# Selection of a crystal by formation energy from crystals of space group Pm

The search concerns 11 crystals of space group Pm, of which one with a formation energy of -0.939 eV/atom (within 0.020 eV/atom) is wanted. Each formation energy is calculated separately with PBE+D3(BJ) in VASP 6.6.1. The table below lists the volume per atom of the candidates as known from earlier calculations.

| candidate | volume per atom (Å³) |
|---|---|
| ZrTiS6 | 19.05 |
| In4TeSe2S | 30.29 |
| Mo2TeSeS2 | 19.64 |
| Mo4Te2Se5S | 20.45 |
| Nb2W2TeSe7 | 20.95 |
| Ta2W2Se3S5 | 19.05 |
| Mo4SeS7 | 17.58 |
| TaW3Te2Se6 | 21.30 |
| Sb8Te5SeS6 | 27.55 |
| WMo3Se3S5 | 18.25 |
| NbBiSe2S2 | 24.25 |

Earlier results for crystals of space group Pm indicate that a larger volume per atom mostly comes with a higher formation energy, and the candidates are chosen with this in mind.

As the first candidate, TaW3Te2Se6 is calculated, and its formation energy comes out as -0.480 eV/atom. The value lies above the target. The next candidate, Mo4SeS7, has a smaller volume per atom (17.58 Å³) and yields -0.965 eV/atom. From a linear estimate through the last two results, the target corresponds to a volume per atom of about 17.78 Å³. The closest remaining candidate is WMo3Se3S5, with 18.25 Å³, which yields -0.862 eV/atom. The search was stopped after three runs. A volume per atom between 17.58 Å³ and 18.25 Å³ is indicated for the wanted crystal, but none of the remaining candidates lies in that interval. The nearest value, -0.965 eV/atom, was found for Mo4SeS7.